## Finding a crystal with a chosen minimum direct gap among crystals of space group P-6m2

I searched 14 crystals of space group P-6m2 for a minimum direct gap of 1.2 eV, allowing 0.2 eV either way, calculating one candidate at a time with PBEsol in GPAW. The structures used here had already been relaxed with r2SCAN. I already had the mean atomic mass of each candidate. The list follows.

| candidate | mean atomic mass (u) |
|---|---|
| KCaCO3F | 22.6 |
| La2AlBiO6 | 61.0 |
| SiGe | 50.4 |
| SiC | 20.0 |
| Ca3SeS2 | 43.9 |
| Ba2Na2CS | 60.8 |
| Sc2BeP2S | 32.2 |
| HfSiO4 | 45.1 |
| SiGeO4 | 27.5 |
| Lu2BeP2S | 75.5 |
| Mg4Se3S | 45.8 |
| SiCO4 | 17.3 |
| Ba2Li2CS | 55.4 |
| SnSiO4 | 35.1 |

Among crystals of space group P-6m2, the earlier calculations mostly pair a higher mean atomic mass with a smaller minimum direct gap. I applied this rule only to crystals of space group P-6m2 when choosing the next candidate.

1. The first candidate was La2AlBiO6. Its minimum direct gap came out as 2.8 eV.
2. The value lies above the target, so I went on to Lu2BeP2S, whose mean atomic mass is higher (75.5 u). It gave 1.3 eV.

The value is close enough to 1.2 eV, so this crystal is the one I wanted, found after two runs.